The aim was to find the pressure at which the mean nearest-neighbour distance of BP (zinc blende) reached 1.946 Å, within 0.002 Å. Calculations with PBEsol in VASP were used to answer this. Only the settings 0, 3, 6 and 12 GPa were available for the runs.

A first calculation was made at 12 GPa. The result was 1.917 Å. At this point the result was too low. It is known that pressure usually brings the atoms closer together. The search therefore moved to 3 GPa, which gave 1.947 Å. This met the tolerance, and no further runs were needed. In total, two runs were made. An interpolation between the runs placed the exact value of 1.946 Å at about 3.30 GPa.